Screening crystals that contain germanium for a given Debye temperature

The aim is to find, among 12 crystals that contain germanium, one whose Debye temperature equals 425.77 K within 10.00 K. Candidates are calculated one at a time with SevenNet-l3i5, using SevenNet. Values of volume per atom for all candidates, known from earlier calculations, are collected in the table below.

```json
[
  {"candidate": "In4Si2GeSnO14 (Cm)", "volume per atom (Å³)": 13.335},
  {"candidate": "HfGeSn2O8 (P2/m)", "volume per atom (Å³)": 11.935},
  {"candidate": "HfSi5Ge6 (C2)", "volume per atom (Å³)": 22.735},
  {"candidate": "Ru4SiGe3 (R3)", "volume per atom (Å³)": 14.422},
  {"candidate": "Sr2SiGeO6 (Pmma)", "volume per atom (Å³)": 10.766},
  {"candidate": "Si2GeSn5 (Cm)", "volume per atom (Å³)": 29.914},
  {"candidate": "MgIn2GeO6 (R3)", "volume per atom (Å³)": 11.510},
  {"candidate": "V4Co4SiGe3 (P-43m)", "volume per atom (Å³)": 13.980},
  {"candidate": "NiPt3Si3Ge (Pm)", "volume per atom (Å³)": 14.979},
  {"candidate": "Hf2SiGeO8 (Cmm2)", "volume per atom (Å³)": 10.724},
  {"candidate": "Fe2SiGe3 (I4mm)", "volume per atom (Å³)": 14.002},
  {"candidate": "Mg4SiGe2SnO12 (P1)", "volume per atom (Å³)": 11.430}
]
```

Earlier results for crystals that contain germanium link a larger volume per atom to a lower Debye temperature in most cases, and the candidates are chosen accordingly.

As the first candidate, Fe2SiGe3 has a Debye temperature of 340.48 K.

The value is too low. We therefore turn to Hf2SiGeO8, whose volume per atom is smaller at 10.724 Å³, and obtain 589.03 K.

Drawing a straight line through the last two points gives a volume per atom of about 12.877 Å³ for the target. In4Si2GeSnO14, with 13.335 Å³, is the nearest of those left and gives 412.22 K.

Since the result falls short of the target, the next candidate has a smaller volume per atom. This is HfGeSn2O8 (11.935 Å³), which gives 521.96 K.

The results indicate that the wanted crystal should have a volume per atom between 11.935 Å³ and 13.335 Å³, in line with the rule used to select candidates. None of the candidates not yet computed lies in this range. The closest value obtained was 412.22 K, for In4Si2GeSnO14, with 425.77 K as the target. The search comprised four runs in total.